Question: at what biaxial strain in the (010) plane does the minimum direct gap of LaNbPb2O6 (C2/m) reach 2.01 eV, within 0.01 eV? I answered this with PBE calculations in CP2K. Only -0.5, 0, +0.5 and +1 % can be run, and nothing in between.

I began at 0 % and got 1.98 eV.

Below the target, and one run cannot tell which way to move. At -0.5 %: 1.94 eV.

A straight-line estimate through the last two runs gives about +0.37 %. Running the nearest setting, +0.5 %, yields 2.01 eV.

That is within the tolerance of the target, so the search stops here after three runs.